Sought is the crystal among 9 crystals that contain nitrogen with a band gap of 0.9 eV, within 0.1 eV. The band gap is calculated one candidate at a time with LDA in SIESTA. The calculations were based on structures previously relaxed with PBE. The mean atomic mass, already known for each candidate, is listed below.

```
candidate  structure  mean atomic mass (u)
ZrMoN2         P-6m2                    54
TaNbN2          Pmm2                    75
Sc2AlInN4       C2/m                    36
Sc3InN4         C2/m                    38
YScAl2N4        Pmm2                    30
Al6AsPN4          Cm                    27
Si5GeN8          I-4                    23
ZrTiNbN3        I4mm                    46
Y3Ga2N5         R-3m                    48
```

Among crystals that contain nitrogen, a higher mean atomic mass has mostly been found together with a smaller band gap in earlier calculations, and the search is guided accordingly.

The search starts with Sc2AlInN4, for which 1.5 eV is obtained. Since the value is too high, ZrTiNbN3 is calculated next for its higher mean atomic mass of 46 u. The result is 0.0 eV. The linear estimate based on the last two results is a mean atomic mass of 40 u. Sc3InN4, with 38 u, is the closest candidate left, and 0.9 eV is obtained. This crystal is therefore the one that was sought, and the search ends.